The aim here is to find the strain along [100] under uniaxial stress that gives CuSeO4 (Cmcm) a uniaxial stress of −1.473 GPa, within 0.100 GPa. I ran the calculations with SevenNet-0 in SevenNet. The available settings are -1.5, -0.75, +0.75 and +1.5 %. No runs are possible between or beyond these values.

The first run, at +0.75 %, gave 0.696 GPa. At this point the result was too high. It is known that more stretching needs more tensile stress, and that told me which side to search on. The next setting was −1.5 %, with a result of −1.522 GPa. Since this lies within the tolerance, no further runs were needed. The search took two runs in total. Exactly −1.473 GPa would be reached at about −1.450 %, by interpolation between the runs.